The objective is to find, among 12 bismuth-doped crystals, a crystal whose maximum gap near the Fermi level is 2.036 eV within 0.070 eV. Each candidate is calculated separately with r2SCAN+rVV10 in the unnamed code. The candidates and their change in volume per atom, as obtained in earlier calculations, are listed in the table below.

| candidate | crystal structure | defect | change in volume (%) |
|---|---|---|---|
| Li2TiF6 | P4_2/mnm | Bi-doped, cell of 36 atoms | 4.40 |
| SiN2 | Pa-3 | Bi-doped, cell of 48 atoms | 4.80 |
| PbO | P6_3mc | Bi-doped, cell of 32 atoms | −0.74 |
| GeSe | Pnma | Bi-doped, cell of 32 atoms | 0.81 |
| TaNO | C2/m | Bi-doped, cell of 48 atoms | 1.30 |
| Ge4TeSe2S | Pm | Bi-doped, cell of 32 atoms | 0.27 |
| CuInS2 | I-42d | Bi-doped, cell of 32 atoms | 1.69 |
| WMo3Te7S | Cm | Bi-doped, cell of 48 atoms | 0.08 |
| SnSb2Te4 | R-3m | Bi-doped, cell of 28 atoms | 0.37 |
| Ge3SnSe3S | Pm | Bi-doped, cell of 32 atoms | 0.84 |
| Al2AsP | Pm | Bi-doped, cell of 48 atoms | 1.40 |
| In4CuAg3Te8 | P-4 | Bi-doped, cell of 32 atoms | 0.22 |

Within bismuth-doped crystals, earlier results show a larger maximum gap near the Fermi level for most of those with a larger change in volume per atom. This serves as a guide in choosing among the candidates. The initial candidate is Bi-doped In4CuAg3Te8, which gives 0.280 eV. With the result too low, a candidate with a larger change in volume per atom is selected, namely Bi-doped Li2TiF6 at 4.40 %. It yields 1.996 eV. This crystal matches the target of 2.036 eV within the tolerance. The search ends after two runs.